## Minimum direct gap of WMoSe2S2 (single layer) versus biaxial strain in its plane: search for a target value

For WMoSe2S2 (single layer), the biaxial strain in its plane giving a minimum direct gap of 1.54 eV (within 0.02 eV) is determined by GFN1-xTB calculations in tblite. Only the settings -0.8, 0, +0.8 and +1.6 % are accessible to the calculations.

The first run, at 0 %, gives 1.75 eV. Too high, and the direction is not yet known. A probe at +1.6 % gives 1.53 eV. This is within tolerance of the target, 1.54 eV, and the search ends after two runs.